# Search over pressure for a target basal-plane Drude plasma energy of NiS (NiAs type)

This search looked for the pressure that brought the basal-plane Drude plasma energy of NiS (NiAs type) to 4.100 eV, within 0.006 eV, using PBEsol calculations in VASP. No runs were possible at settings other than 0, 5, 10 and 15 GPa.

A first run was made at 5 GPa, giving 4.063 eV. The result lay below the target, and a second point was needed to find the direction. At 10 GPa the value was 4.103 eV. That value was close enough to 4.100 eV, and the search stopped there, having taken two runs. By interpolation between the runs, the value would be exactly 4.100 eV at about 9.62 GPa.